**Minimum optical phonon frequency of NbN (NiAs type) as a function of biaxial strain in the (0001) plane**

The biaxial strain in the (0001) plane at which the minimum optical phonon frequency of NbN (NiAs type) reaches 166.31 cm⁻¹, within 2.00 cm⁻¹, is sought by calculations with PBEsol in the unnamed code. The available settings are limited to -1, 0, +1 and +2 %.

The first run, at 0 %, gives 175.96 cm⁻¹. A second run at +1 % is needed, because the first value is too high and one run gives no direction. It yields 165.67 cm⁻¹. This meets the target: at +1 %, a value of 165.67 cm⁻¹ is obtained. For exactly 166.31 cm⁻¹, interpolation between the runs indicates a setting of about +0.94 %.